Thickness of a film with (11-20) faces needed for a given mean nearest-neighbour distance of MgCd2O3 (P3m1)

For MgCd2O3 (P3m1), the thickness of a film with (11-20) faces is adjusted until the mean nearest-neighbour distance comes to 2.0370 Å, within 0.0040 Å. The mean nearest-neighbour distance is calculated with PBE in the unnamed code. Runs are available only at 3.5, 5.2, 7 and 8.7 Å.

The first run, at 5.2 Å, gives 2.0223 Å.

This is below the target. A second run at 3.5 Å is needed to see the trend. It gives 1.9753 Å.

The last step went the wrong way. The next run is at 7 Å, on the other side. It gives 2.0381 Å.

The search finished after three runs. The last result is within the tolerance.